Calculations with r2SCAN in VASP were used to find at which biaxial strain in the (001) plane the mean nearest-neighbour distance of K2TaNbO6 (P4mm) came to 2.098 Å, within 0.004 Å. The available settings were limited to -2, -1, 0, +1 and +2 %, and no runs were made at other values.

The run at 0 % came first and gave 2.113 Å. -1 % was tried next and gave 2.096 Å. It had been chosen because the value was too high and because stretching a crystal usually moves its atoms apart. The target of 2.098 Å was thereby met within the tolerance, and the search ended after two runs. By interpolation between the runs, a result of exactly 2.098 Å would correspond to about -0.88 %.